Finding the biaxial strain in the (010) plane that gives SnSiO4 (Cmmm) a desired density

For SnSiO4 (Cmmm), the biaxial strain in the (010) plane is sought at which its density comes to 5.65 g/cm³, within 0.01 g/cm³, by means of rigid-ion Morse calculations performed with LAMMPS. Calculations are available only at -1.5, -0.75, 0, +0.75 and +1.5 %, so the answer can be given only in terms of these settings.

The first setting tried is 0 %, which gives 5.79 g/cm³. It is established that stretching a crystal usually lowers its density. As the value found up to this point is too high, the search continued at +0.75 %, where the calculation gave 5.72 g/cm³. From a straight line through the last two results, the target should be reached at about +1.50 %, and the run at the nearest available setting, +1.5 %, yields 5.65 g/cm³. With this value inside the tolerance, the search is complete, having taken three runs in total.